**Search over biaxial strain in the (0001) plane for a target band gap in CdS (wurtzite)**

At which biaxial strain in the (0001) plane does the band gap of CdS (wurtzite) come to 0.976 eV, to within 0.006 eV? Calculations with PBE in ABINIT are used to answer this. Calculations are available only at the following settings: 0, +1, +2 and +3 %.

At 0 %, the initial calculation yields 1.093 eV. At the extreme setting used first, the value was too high. This leaves only the settings on one side to be tried. The run at +2 % gives 1.022 eV. From the last two runs, a linear estimate puts the target at about +3.3 %. Of the settings available, +3 % lies closest, and there the result is 0.973 eV. The deviation from the target is within the tolerance, and the search stops here.